This section identifies which of 12 crystals of space group I4/mmm has a minimum optical phonon frequency of 175.27 cm⁻¹, within 7.00 cm⁻¹. We calculated candidates one by one with PBEsol in the unnamed plane-wave code.

We list below the bulk modulus of each candidate. The values come from earlier calculations.

| candidate | bulk modulus (GPa) |
|---|---|
| Hf4TiN5 | 282 |
| TiCo2Si2 | 196 |
| HfTi2C3 | 254 |
| AgPdSn | 120 |
| Li5BrCl4 | 33 |
| Hf6Ta | 116 |
| Zn2AlCu5 | 144 |
| K2Na2I2O | 18 |
| AgAuSn | 99 |
| YSc2InP4 | 94 |
| TiAl3 | 112 |
| InNi3 | 179 |

Among crystals of space group I4/mmm, a higher bulk modulus mostly goes with a higher minimum optical phonon frequency, according to earlier results. This trend guided the search. Zn2AlCu5 was calculated first. It gives 130.69 cm⁻¹. The result falls short of the target. InNi3, with its higher bulk modulus of 179 GPa, gives 151.42 cm⁻¹. A straight line through the last two results puts the target at a bulk modulus of about 219 GPa. Of the remaining candidates, TiCo2Si2 comes nearest (196 GPa). It gives 175.64 cm⁻¹. This crystal meets the target of 175.27 cm⁻¹, and the search ends.